**Density of Ti2CrMo5N8 (P3m1) as a function of biaxial strain in the (0001) plane**

Aim: find the biaxial strain in the (0001) plane at which Ti2CrMo5N8 (P3m1) has a density of 7.620 g/cm³, within 0.020 g/cm³. Method: PBE, run in VASP 6.6.1. The choice is restricted to 0, +1, +2 and +3 %.

The search begins at 0 %, which gives 7.840 g/cm³. The value so far is too high. Since stretching a crystal usually lowers its density, the next setting is +1 %, on the side this points to. It gives 7.728 g/cm³. The last two runs, joined by a straight line, point to about +2.0 %. The run is made at +2 %, the nearest setting, and gives 7.620 g/cm³. This lies close enough to the target of 7.620 g/cm³, and the search stops after three runs.